Density of Ba (diamond) as a function of pressure

To locate the pressure that brings the density of Ba (diamond) to 5.16 g/cm³ (tolerance 0.08 g/cm³), we carried out a series of PBE calculations with the unnamed plane-wave code. Calculations are available only at the following settings: 0, 0.3, 0.7, 1.5, 3, 5, 7.5 and 10 GPa.

The first setting, 0 GPa, gives a value of 4.04 g/cm³.

Because pressure raises the density, a value that is too low indicates on which side the target lies. The next run was therefore made at 3 GPa and yielded 4.85 g/cm³.

From a linear estimate based on the last two runs, the target should be reached near 4.15 GPa. The run at 5 GPa, the nearest available setting, gives 5.16 g/cm³.

This agrees with the target of 5.16 g/cm³ within the tolerance, and the search ends after three runs.

For reference, all calculations are collected below in the sequence in which they were carried out.

| pressure (GPa) | density (g/cm³) |
|---|---|
| 0 | 4.04 |
| 3 | 4.85 |
| 5 | 5.16 |